**A crystal with the chosen band gap among crystals that contain fluorine**

The question is which of 10 crystals that contain fluorine has a band gap of 5.0 eV, within 0.2 eV. The band gap is calculated for one candidate at a time with PBEsol in GPAW.

Below, the candidates are listed with their formation energy, taken from earlier calculations.

```
candidate      structure  formation energy (eV/atom)
CsRbMnHgF6         F-43m                      -2.325
KBiF4               R-3m                      -2.575
Mg3CdF8             Cmcm                      -3.157
Na4AlGaNi2F14       C2/m                      -2.595
MgF2            fluorite                      -3.394
LuTeF               R-3m                      -2.413
Cs2CoAgF6          Fm-3m                      -2.048
KNa2BiF6           Fm-3m                      -2.368
SrHgF3               R3c                      -2.549
Ba4I3ClF4           I4mm                      -3.066
```

For crystals that contain fluorine, those whose formation energy is higher have mostly had a band gap that is smaller, according to earlier results. That guides which candidate comes next. CsRbMnHgF6 is calculated first and gives 1.4 eV. The value falls short, so I move to Ba4I3ClF4, where the formation energy is lower (-3.066 eV/atom). It gives 4.1 eV. The last two results, on a straight line, call for a formation energy near -3.313 eV/atom. MgF2 comes closest with -3.394 eV/atom and gives 6.2 eV. A straight line through the last two results puts the target at a formation energy of about -3.207 eV/atom. Of those left, Mg3CdF8 comes nearest (-3.157 eV/atom). It gives 5.1 eV. With this, the crystal that meets the target of 5.0 eV is found, and the search ends.